For Mg2Ge (antifluorite), we search for the uniaxial strain along z that yields a volume per atom of 21.26 Å³, allowing a deviation of 0.06 Å³. Each trial is a calculation with PBE in the unnamed code. Runs can be made at -3.7, 0, +0.77 and +1.51 %, but not at values in between or beyond these.

We begin at 0 %, where the calculation yields 22.06 Å³. The result up to this point is too high. It is known that stretching a crystal usually gives it more volume, so the setting has to be shifted accordingly, and with -3.7 % the calculation gives 21.25 Å³. This meets the target: at -3.7 % the result is 21.25 Å³, reached after two runs in all. An interpolation between the runs places the setting for exactly 21.26 Å³ at about -3.654 %.